### Finding the pressure that gives Ni2CuSn (F-43m) the right mean nearest-neighbour distance

The question is which pressure gives Ni2CuSn (F-43m) a mean nearest-neighbour distance of 2.5589 Å, within a tolerance of 0.0020 Å. Each step is a calculation with MACE-MPA-0, carried out in MACE 0.3.16. Because runs can only be performed at 0, 1.5, 3, 4.5 and 6 GPa, the question comes down to choosing among these settings.

At 0 GPa, the opening run comes out at 2.5902 Å. It is known that pressure usually brings the atoms closer together. Since the value found so far is too high, the search shifts accordingly to 1.5 GPa, where the result is 2.5815 Å. Fitting a straight line to the last two points puts the target near 5.4 GPa. At 6 GPa, the nearest setting available, the result is 2.5583 Å. That is within the tolerance, so the search ends there, after three runs.

For reference, all of these runs are collected here in the sequence in which they were made.

```
pressure (GPa),mean nearest-neighbour distance (Å)
0,2.5902
1.5,2.5815
6,2.5583
```